Which biaxial strain in the (11-20) plane gives ScGaO3 (P6_3/mmc) a volume per atom of 10.69 Å³? The tolerance is 0.03 Å³. Runs with PBEsol in the unnamed plane-wave code settle this. Each run must use one of the settings -2.4, -1.2, 0, +1.2 and +2.4 %.

The search starts at 0 %. The value there is 10.95 Å³.

It is known that stretching a crystal usually gives it more volume. The value reached so far is too high. The next run therefore uses −2.4 %. Its result is 10.70 Å³.

This is close enough to the target. No further runs are needed.